Target: a density of 5.440 g/cm³, within 0.200 g/cm³, among 11 crystals with the wurtzite structure. Candidates are computed in turn with HSE06 in VASP. The mean atomic mass of each candidate is already known:

```
candidate,mean atomic mass (u)
MgTe,75.95
SiGe,50.36
HgO,108.29
SiC,20.05
HgTe,164.09
GaP,50.35
ZrS,61.64
InAs,94.87
BP,20.89
CdO,64.20
CdTe,120.00
```

Among crystals with the wurtzite structure, those whose mean atomic mass is higher have mostly shown a higher density in earlier results. The search uses this as a guide.

The first candidate, SiGe, gives 3.924 g/cm³. Since the result falls short of the target, the next candidate is chosen with a higher mean atomic mass. This is MgTe, with a mean atomic mass of 75.95 u, and its calculation yields 3.744 g/cm³. The result for MgTe moved away from the target, against the rule of thumb, so mean atomic mass is not all that counts. The search goes on. To go up, the next choice is HgO, whose mean atomic mass of 108.29 u is higher. It gives 10.177 g/cm³. Linear estimate: a mean atomic mass of about 84.48 u. Nearest remaining candidate InAs (94.87 u), result 5.543 g/cm³. This is the crystal that was wanted, and the search ends.